### Going through crystals with the rutile structure that contain fluorine to match a volume per atom

Here we have 8 crystals with the rutile structure that contain fluorine, and we want the one whose volume per atom is 21.0 Å³, give or take 0.4 Å³. The volume per atom of each candidate gets calculated with PBE in VASP, one after the other.

The table gives the mean atomic mass for all the candidates, known beforehand.

| candidate | mean atomic mass (u) |
|---|---|
| CdF2 | 50 |
| IrF2 | 77 |
| Li2F | 11 |
| ZnF2 | 34 |
| Hg2F | 140 |
| MgF2 | 21 |
| WF2 | 74 |
| PbF2 | 82 |

Earlier results for crystals with the rutile structure that contain fluorine show that those with a higher mean atomic mass mostly have a larger volume per atom, so we use that to choose.

The search opens with Hg2F, with a volume per atom of 24.0 Å³. The value is too high. A crystal with a lower mean atomic mass is taken next, PbF2 (82 u), and gives 21.2 Å³. Here we have it: this crystal is the one we wanted.